**Selection of crystals of space group R-3m by band gap**

The aim was to find which of 10 crystals of space group R-3m had a band gap of 8.805 eV, within 0.400 eV. The band gap was calculated for one candidate at a time with GLLB-SC in GPAW. All crystal structures came from an earlier relaxation with PBE.

The mean atomic mass was available for all candidates before the search and is shown in the following table.

\begin{tabular}{lr}
\hline
candidate & mean atomic mass (u) \\
\hline
CsNaCl2 & 56.7 \\
B6Sb & 26.7 \\
SrSnSe2 & 91.1 \\
Zr5SnN8 & 49.1 \\
NaYS2 & 44.0 \\
MgCdS2 & 50.2 \\
RbNaF2 & 36.6 \\
KNaF2 & 25.0 \\
MgSnSe2 & 75.2 \\
SrPbF4 & 61.8 \\
\hline
\end{tabular}

Candidates were chosen using a trend seen in earlier results for crystals of space group R-3m, where a higher mean atomic mass mostly came with a smaller band gap.

1. The search began with SrSnSe2, whose band gap came out as 2.065 eV.
2. The result was below the target, and the next candidate was chosen with a lower mean atomic mass. This was CsNaCl2 (56.7 u), which gave 8.951 eV.

With this, the crystal matching 8.805 eV had been found, after two runs.